**Tuning the mean nearest-neighbour distance of In2PN (P3m1) by varying the biaxial strain in the (10-10) plane**

At what biaxial strain in the (10-10) plane does the mean nearest-neighbour distance of In2PN (P3m1) reach 2.283 Å, to within 0.001 Å? We answer this with calculations using r2SCAN in VASP. The runs are restricted to -0.8, 0, +0.8 and +1.6 %, and no other settings can be used.

Starting at 0 %, we obtain 2.276 Å.

At this stage the value is too low. We know that stretching a crystal usually moves its atoms apart, so we move to +1.6 % and obtain 2.283 Å.

This result is close enough to the target, so no further runs are needed.